Which of the crystals that contain carbon has the mean nearest-neighbour distance we are after?

Using PET-OMAD-S in UPET 0.3.1, we look for a crystal with a mean nearest-neighbour distance of 2.21 Å, within 0.03 Å, among 12 crystals that contain carbon. The candidates are calculated one by one. Each candidate comes with a known mean atomic mass, shown in this table.

```
candidate          mean atomic mass (u)
TaVMoC2 (R3m)                      70.4
ZrW2C3 (Immm)                      82.5
KBC7 (Amm2)                        14.9
Y2C3N6 (C2/m)                      27.1
Zr3Ge4Sn2C (Imm2)                  81.4
TaSi4C5 (R3m)                      35.3
ZrSiC2 (P3m1)                      35.8
NbVC2 (R-3m)                       42.0
TaNb3Si2C6 (P3m1)                  49.0
Hf2NbCN2 (I4mm)                    81.7
Hf3CN2 (P6_322)                    95.9
Si2SnC3 (Cmc2_1)                   35.2
```

For crystals that contain carbon, a higher mean atomic mass mostly goes with a larger mean nearest-neighbour distance, according to earlier results. This helps us decide which candidate to try. The first candidate is TaNb3Si2C6, and its mean nearest-neighbour distance comes out as 1.99 Å. The value is too low, so we choose TaVMoC2, which has a higher mean atomic mass of 70.4 u. The calculation gives 2.10 Å. From a linear estimate based on the last two runs, the target should lie at a mean atomic mass near 91.8 u. The closest candidate left is Hf3CN2, with 95.9 u. Its result is 2.27 Å. Drawing a straight line through the last two points, we expect the target at a mean atomic mass of about 86.9 u. We pick ZrW2C3, whose mean atomic mass of 82.5 u is nearest, and get 2.19 Å. This is within the tolerance, so this crystal is the one we were looking for.